**A hunt through crystals that contain silver for a target elastic constant C12**

We are looking for a crystal with an elastic constant C12 of 18.9 GPa, within 3.0 GPa, among 13 crystals that contain silver. The elastic constant C12 of each candidate is calculated with PET-MAD-S 1.6 in UPET 0.3.1, one by one.

The table below collects the formation energy of each candidate, taken from earlier calculations.

| candidate | structure | formation energy (eV/atom) |
|---|---|---|
| LiAl2AgTe4 | I-4 | -0.667 |
| Cs2YAgCl6 | P4/mmm | -2.131 |
| Sc2CuAg | P4mm | -0.168 |
| InCuAg2 | I-4m2 | 0.039 |
| NaAgCl2 | P4/mmm | -1.383 |
| BeAg2GeS4 | I-4 | -0.566 |
| Ag2HgBi | F-43m | 0.207 |
| Li4AgBr5 | R-3m | -1.580 |
| GaAgTeSe | P3m1 | -0.357 |
| Cu2AgPt | I4/mmm | -0.048 |
| CaAg2S2 | P-3m1 | -1.058 |
| Mg2InAgSe4 | I-42m | -0.994 |
| MgAg4Sb2 | R-3m | -0.039 |

Previous results give us a rule of thumb for crystals that contain silver. When their formation energy is higher, their elastic constant C12 is mostly higher too, and this guides the choice. We start with Cs2YAgCl6, which comes out at 15.4 GPa. Since the value falls short, we look for a higher formation energy and choose Li4AgBr5, with -1.580 eV/atom. Its result is 18.2 GPa. This is the crystal we were looking for.